Among 10 crystals of four elements, we search for a density of states near the Fermi level of 0.519 states/eV per atom, with a tolerance of 0.010 states/eV per atom. The density of states near the Fermi level is calculated for one candidate after another, with N12 in VASP 6.6.1.

The table below gives the known mean atomic mass of every candidate.

```
candidate    structure  mean atomic mass (u)
Co3NiSi3Ge          R3                  49.0
Sr2LiRuO6         I4/m                  37.9
Sc3Al3Ga2Ru      P-62m                  50.7
Cu2HgSbS4        I-42m                  72.2
ZrCrMoN3          Imm2                  46.9
InNiCuPd          Pmmm                  85.9
Ba2LiRuO6        Fm-3m                  47.9
Zn2Pb2As3P          C2                 100.1
Sc3Al3Ga2Ni      P-62m                  46.0
Hf2NbSiC4         P3m1                  65.8
```

For crystals of four elements, earlier results show that the mean atomic mass and the density of states near the Fermi level mostly move in opposite ways. So a higher mean atomic mass points to a lower density of states near the Fermi level. I chose candidates with this in mind. First we calculate Sc3Al3Ga2Ni. It gives 0.311 states/eV per atom. That value is too low. We move to a lower mean atomic mass and take Sr2LiRuO6, whose mean atomic mass is 37.9 u. The result is 0.523 states/eV per atom. It meets the target within the tolerance. The search needed two runs to find this crystal.